Goal: find the pressure that brings the density of Ga3AlN4 (P3m1) to 5.73 g/cm³ within 0.03 g/cm³, using PBEsol calculations in VASP 6.6.1. The settings open to me are 0, 5, 10 and 20 GPa. Nothing in between can be run.

Starting point: 0 GPa, with a result of 5.44 g/cm³. It is known that pressure raises the density. The value I have is too low, so I stepped to 5 GPa on the appropriate side and obtained 5.58 g/cm³. A straight line through the last two runs reaches the target at about 10.4 GPa. The nearest available setting is 10 GPa, which gives 5.71 g/cm³. This is close enough to the target of 5.73 g/cm³, and the search ends after three runs.